Runs with PBEsol in SIESTA were made to find the biaxial strain in the (100) plane at which TiNbGe2 (Amm2) had a density of states at the Fermi level of 0.548 states/eV per atom, within 0.006 states/eV per atom. Runs were possible only at the following settings: -0.75, 0, +0.75 and +1.5 %.

The first run, at 0 %, gave 0.448 states/eV per atom. The result was too low. With only one point, the direction was unknown, so +1.5 % was tried next, and it gave 0.549 states/eV per atom. This was within the tolerance of the target, and the search ended after two runs.